Crystals of space group C2 that contain selenium screened for a target band gap

A crystal with a band gap of 0.552 eV (tolerance 0.080 eV) is sought among 15 crystals of space group C2 that contain selenium. Each candidate is calculated in turn, using PBE in Quantum ESPRESSO. The candidates are listed with their known mean atomic masses:

```json
[
  {"candidate": "Si3Se2O4", "mean atomic mass (u)": 34.0},
  {"candidate": "ZrSnSe2S2", "mean atomic mass (u)": 72.0},
  {"candidate": "CdHg5Se6", "mean atomic mass (u)": 132.4},
  {"candidate": "Ti3Se2O4", "mean atomic mass (u)": 40.6},
  {"candidate": "Ge4Se5S3", "mean atomic mass (u)": 65.1},
  {"candidate": "Ge2Se3S", "mean atomic mass (u)": 69.0},
  {"candidate": "Ge3Se2O4", "mean atomic mass (u)": 48.9},
  {"candidate": "K6TaNbSe16", "mean atomic mass (u)": 73.8},
  {"candidate": "In2Cu2Se3S", "mean atomic mass (u)": 78.2},
  {"candidate": "VGaCu4Se8", "mean atomic mass (u)": 71.9},
  {"candidate": "Hg5Te3Se2", "mean atomic mass (u)": 154.4},
  {"candidate": "Ge3SeS5", "mean atomic mass (u)": 50.8},
  {"candidate": "K2Hg3Ge2Se8", "mean atomic mass (u)": 97.1},
  {"candidate": "In2CdTe2Se2", "mean atomic mass (u)": 107.9},
  {"candidate": "Sc4Se2SO3", "mean atomic mass (u)": 41.8}
]
```

Among crystals of space group C2 that contain selenium, earlier results indicate that a higher mean atomic mass mostly goes with a smaller band gap. The choice of candidates was guided by this.

First run, In2Cu2Se3S: band gap 0.000 eV. To raise the value, Ge3Se2O4 is calculated (mean atomic mass 48.9 u, lower): 1.018 eV. By the linear estimate, the mean atomic mass should be about 62.3 u. Nearest among the remaining crystals: Ge4Se5S3, 65.1 u, giving 1.796 eV. The result for Ge4Se5S3 moved away from the target, against the rule of thumb. The mean atomic mass is therefore not all that counts. The search is continued. Since the result is too high, K6TaNbSe16 follows, its mean atomic mass being higher at 73.8 u. It gives 0.498 eV. This crystal is the one sought, and the search ends here.